The goal is to find, among 8 crystals of space group I2_12_12_1, one with a band gap of 0.41 eV ± 0.02 eV. Each candidate is calculated with PBEsol in GPAW 26.7.0.

The table lists the formation energy of each candidate, taken from earlier calculations.

| candidate | formation energy (eV/atom) |
|---|---|
| LiInSeS | -0.8949 |
| ZnSnBiP | 0.0188 |
| GeSn2Pb | 0.1348 |
| MgGeSbAs | -0.1182 |
| ZnSnAsP | -0.1671 |
| GaCuSeS | -0.5326 |
| ZnSnSbP | -0.0577 |
| SiGe | 0.0138 |

Earlier results for crystals of space group I2_12_12_1 show that those with a higher formation energy mostly have a smaller band gap. This guides the choice of the next candidate. First, MgGeSbAs is calculated, giving a band gap of 0.29 eV. Too low. The next candidate, GaCuSeS, has a lower formation energy of -0.5326 eV/atom and gives 0.41 eV. This crystal meets the target of 0.41 eV within tolerance, so the search stops.